My goal was a maximum zone-centre phonon frequency without LO shift of 900.59 cm⁻¹ for Si3N4 (I-43d), within 0.50 cm⁻¹, by adjusting the strain along [001] under uniaxial stress. I did the calculations in VASP 6.6.1 at the PBE level. Runs are possible only at -1, 0, +1 and +2 %.

The first calculation was at 0 %. It came out at 906.38 cm⁻¹.
That is too high, and from one run I couldn't tell which way to go, so I tried +1 % next. It gave 903.52 cm⁻¹.
A linear estimate from the two latest runs gives about +2.0 %. The nearest available setting is +2 %, and there the result was 900.72 cm⁻¹.
This is close enough to 900.59 cm⁻¹, and the search ended with that run.